# Crystals of space group P4mm that contain nitrogen: screening by Young's modulus

Candidates are 12 crystals of space group P4mm that contain nitrogen. Want Young's modulus at 377.94 GPa, within 10.00 GPa. PBEsol in the unnamed plane-wave code, one at a time. The table lists the mean nearest-neighbour distance for each candidate. These values come from earlier calculations.

| candidate | mean nearest-neighbour distance (Å) |
|---|---|
| Th2BrN2Cl | 2.635 |
| HfTiCN | 2.179 |
| Zr2TaWN2 | 2.209 |
| ZrHf2TiN4 | 2.178 |
| Nb2Cr2CN | 2.040 |
| TiTaNb2N4 | 2.157 |
| TiVCN | 2.060 |
| Nb2W2CN | 2.153 |
| Ta2SeSN2 | 2.301 |
| ZrTi2TaN4 | 2.102 |
| TiMoCN | 2.114 |
| HfTaNb2N4 | 2.192 |

We pick using a trend seen before in crystals of space group P4mm that contain nitrogen. Those with a larger mean nearest-neighbour distance mostly have a lower Young's modulus. The trend is not assumed beyond crystals of space group P4mm that contain nitrogen.

Began with HfTiCN, which gives 477.23 GPa. The value is too high. With a larger mean nearest-neighbour distance of 2.301 Å, Ta2SeSN2 is next and gives 170.89 GPa. Linear estimate for mean nearest-neighbour distance: 2.219 Å. Zr2TaWN2 is closest among those left, with 2.209 Å. Value 178.05 GPa. Too low a result points to a smaller mean nearest-neighbour distance, and HfTaNb2N4, at 2.192 Å, is calculated next, yielding 368.92 GPa. That matches the target of 377.94 GPa. This is the crystal we looked for.